Suppose we need the maximum zone-centre phonon frequency without LO shift of SiGe (Pmma) to be 488.79 cm⁻¹, within 2.00 cm⁻¹. We find the biaxial strain in the (010) plane that achieves this by calculating with PET-OMAD-S in UPET at one setting after another. The available settings are -3, -2, -1 and 0 %. Any answer therefore has to be one of these values.

Our first calculation is at -3 %. The result is 510.27 cm⁻¹. With the starting setting at one extreme and its result too high, the remaining options all lay in one direction. Following that direction, -1 % was run next and gave 488.89 cm⁻¹. The value is within the tolerance, which completes the search after two runs.